The aim of this numerical experiment is to find, among 10 crystals of space group P-4m2, one whose mean nearest-neighbour distance is 2.5483 Å within 0.0200 Å. The mean nearest-neighbour distance is calculated with PBEsol in Quantum ESPRESSO, one candidate at a time. For every candidate the mean atomic mass is known in advance, and it is given in the table below.

```
candidate	mean atomic mass (u)
MnCoCu3Pd3	77.97
AlB3P4	22.91
AgInTe2	119.47
TaAl2W5	144.26
ZrTiO4	33.85
ZrSnS4	56.36
Fe3Co3Pb2C2	78.28
Zn6Te5S	88.53
HfNbS4	66.61
ZnCd3S4	66.36
```

Among crystals of space group P-4m2, a higher mean atomic mass has in earlier results mostly gone together with a larger mean nearest-neighbour distance. The search uses this to decide which candidate to try.

For ZrSnS4, with which the search opens, the result is 2.5104 Å. The result is below the target, so we continue with ZnCd3S4, a candidate with a higher mean atomic mass (66.36 u), and obtain 2.4554 Å. The calculation for ZnCd3S4 does not follow the rule of thumb and leaves the value further from the target. The mean atomic mass is therefore not the sole factor, and the search continues. Since the result lies below the target, we turn to a crystal with a higher mean atomic mass, namely Fe3Co3Pb2C2 at 78.28 u. It gives 2.0755 Å. The result for Fe3Co3Pb2C2 moved away from the target, contrary to the rule of thumb, so the mean atomic mass is evidently not the only factor. The search continues nonetheless. Because the last result is too low, we move to TaAl2W5, whose mean atomic mass of 144.26 u is higher. The calculation yields 2.5615 Å. This lies within the tolerance around the target of 2.5483 Å, so this crystal is the one sought, found after four runs.